Which of 12 crystals of space group R3m that contain carbon has an elastic constant C13 of 111 GPa, within 5 GPa? The elastic constant C13 is calculated with PET-OMat-S in UPET, one candidate at a time.

Previous work has computed the formation energy for each candidate. The table collects these values.

```
candidate    formation energy (eV/atom)
TiSiC2                           −0.074
Si5GeC4                          −0.018
Si3Ge3SnC                         0.273
TaSiC2                            0.064
HfTi4CN4                         −1.611
VInGeC                            0.677
ZrVSiC                           −0.514
Zr2Nb3C2N3                       −1.121
Si3Ge2Sn2C3                       0.435
HfSiC2                           −0.026
ZrSiC2                            0.032
Zr2Ti5C3N4                       −1.371
```

Earlier results for crystals of space group R3m that contain carbon show a pattern. Those with a higher formation energy mostly have a lower elastic constant C13. That helps steer the search.

Starting with Zr2Nb3C2N3, we get 180 GPa. That is too high, so the next candidate should have a higher formation energy. The choice is TiSiC2, whose formation energy is −0.074 eV/atom. It gives 93 GPa. Following a straight line through the last two points leads to a formation energy of about −0.291 eV/atom. Among the remaining crystals, ZrVSiC is closest, at −0.514 eV/atom. It yields 113 GPa. It lies within the tolerance, so this is the crystal that was sought. The search took three runs.